**Finding the biaxial strain in the (001) plane that gives TiN (rock salt) the wanted volume per atom**

The volume per atom of TiN (rock salt) should come to 9.986 Å³, within 0.050 Å³. I searched for the biaxial strain in the (001) plane that does this, using PET-MAD-S 1.6 in UPET. We can only run it at -3, -1.5, 0, +1.5 and +3 %.

At 0 %, the result was 9.538 Å³. We are too low at this point. It is known that stretching a crystal usually gives it more volume. That points to +1.5 %, which gives 9.771 Å³.

A straight line through the last two runs reaches the target at about +2.9 %. The nearest available setting is +3 %. It gave 10.006 Å³. This lies within the tolerance of the target. The search took three runs.

This table sums up the runs above, in order.

```
strain (%)  volume per atom (Å³)
0                          9.538
1.5                        9.771
3                         10.006
```